Which of 8 bromine-doped crystals has a change in volume per atom of 0.40 %, to within 0.04 %? To find out, the change in volume per atom is calculated for one candidate at a time with CHGNet 0.3.0+D3(BJ) in the chgnet package.

The table that follows sets out the distance to the site's neighbours for each candidate, taken from earlier calculations.

| candidate | crystal structure | defect | mean distance to neighbours (Å) |
|---|---|---|---|
| ZrHfSe2S2 | P3m1 | Br-doped, cell of 24 atoms | 2.76 |
| AlS | P6_3mc | Br-doped, cell of 48 atoms | 2.50 |
| Sn4Se5S3 | Cm | Br-doped, cell of 24 atoms | 2.89 |
| LiI | wurtzite | Br-doped, cell of 36 atoms | 2.49 |
| Hg6TeSe3S2 | P3m1 | Br-doped, cell of 48 atoms | 2.88 |
| BaClF | P4/nmm | Br-doped, cell of 24 atoms | 3.36 |
| HfSnSe4 | P-3m1 | Br-doped, cell of 24 atoms | 2.92 |
| Al2SeS | P-6m2 | Br-doped, cell of 32 atoms | 2.54 |

For bromine-doped crystals, past results indicate that the distance to the site's neighbours and the change in volume per atom tend to rise together. A larger distance to the site's neighbours therefore points to a larger change in volume per atom, which informs the next choice.

1. We start with Br-doped Al2SeS, which gives 0.27 %.
2. That is too low, so the next candidate should have a larger distance to the site's neighbours: Br-doped ZrHfSe2S2, with 2.76 Å. It gives 0.41 %.

That settles it: this is the crystal that meets the target of 0.40 %.